## Search over pressure for a target lattice parameter c of Ag (R-3m)

Target: lattice parameter c of Ag (R-3m) equal to 20.99 Å (tolerance 0.02 Å). Varied: pressure. Method: EAM, LAMMPS. The permitted settings are 0, 2, 4 and 8 GPa. No other values can be requested.

At 0 GPa, the first calculation yields 21.13 Å.

The current value is too high. Since pressure usually shortens the lattice parameters, the next setting is 4 GPa, which gives 20.88 Å.

The last two runs, joined by a straight line, give an estimate of 2.2 GPa. At 2 GPa, the nearest setting available, the result is 20.99 Å.

This is within the tolerance, and the search ends.